Finding the pressure at which the lattice parameter c of TiCr3Mo4N8 (P3m1) is 21.7419 Å, within 0.0060 Å, took several r2SCAN calculations in VASP, which I describe below. The settings open to us are 0, 2, 4, 6 and 8 GPa, and no other values can be run.

To begin with I tried 0 GPa, which gave 21.7717 Å.

Since the value was too high and pressure usually shortens the lattice parameters, the sensible next step was 4 GPa. It gave 21.7108 Å.

Drawing a straight line through the last two results puts the target at roughly 2.0 GPa. The closest setting I could use was 2 GPa, and there the result was 21.7410 Å.

Since this lies within the tolerance, the search was complete after three runs.